Determination of the share of N replaced by C at which VN (WC type) attains a prescribed lattice parameter a

For VN (WC type), the share of N replaced by C is sought at which the lattice parameter a amounts to 2.7356 Å, with a tolerance of 0.0008 Å. Calculations with PET-MAD-S 1.6 in UPET serve to find it. The settings open to calculation are restricted to 0, 5.56, 12.5 and 25 %.

A first calculation is made at 25 %, giving 2.7479 Å. The first run was made at the outermost setting available, and the value it gave lies above the target. Only settings on one side therefore remain, and the next run is made at 12.5 %, which gives 2.7423 Å.

The last step went in the right direction but not far enough, so the next run is made at 0 %. It gives 2.7341 Å. Since the target falls between the values obtained at 0 % and 12.5 %, a run at 5.56 %, which lies between these settings, follows. The result is 2.7379 Å. Although the results for the neighbouring settings 0 % and 5.56 % lie on either side of the target of 2.7356 Å, both fall outside the tolerance. The best available result is therefore that for 0 %, namely 2.7341 Å. If the result is assumed to vary linearly between 0 % and 5.56 %, the target corresponds to about 2.2 %.